### Search over pressure for a target maximum zone-centre phonon frequency without LO shift of GaInSeS (P-6m2)

This search looked for the pressure that brought the maximum zone-centre phonon frequency without LO shift of GaInSeS (P-6m2) to 339 cm⁻¹, within 2 cm⁻¹, using PBE+D3(BJ) calculations in GPAW. No runs were possible at settings other than 0, 2, 4 and 6 GPa.

The first calculation was done at 0 GPa and gave 327 cm⁻¹. The value from the first run, made at the edge of the available settings, was too low. This left settings on one side only. 2 GPa came next and gave 339 cm⁻¹. Since this lay within the tolerance, the search was complete.